The task: find the thickness of a film with (10-10) faces at which Sr2MgH6 (P-3m1) has a minimum direct gap of 1.2 eV, within 0.1 eV. We use PBE in GPAW for each run. We did not relax the structures with the same method. That step was done with PBEsol. Pick from 4.7, 9.4, 14.1 and 18.7 Å. Those are the only settings we can run.

The first run, at 14.1 Å, gives 1.6 eV. We are above the target, but one run gives no direction. The second run, at 4.7 Å, gives 1.2 eV. That falls within the tolerance. We are done after two runs.